**Strain along [010] under uniaxial stress as a handle on the volume per atom of SiO2 (Ima2)**

The question is at which strain along [010] under uniaxial stress the volume per atom of SiO2 (Ima2) reaches 17.822 Å³, within 0.005 Å³. I answered it with PET-MAD-S 1.6 calculations in UPET 0.3.1. Only -1, -0.5, 0, +0.5 and +1 % are available as settings for the runs, so intermediate values can't be checked directly.

The first run, at −0.5 %, gives 17.752 Å³. The current value is too low, and stretching a crystal usually gives it more volume. That makes +0.5 % the sensible next step. It gave 17.802 Å³. Drawing a straight line through the last two results puts the target at roughly +0.90 %. The closest available setting, +1 %, gives 17.821 Å³. That's within the tolerance, so the search is done.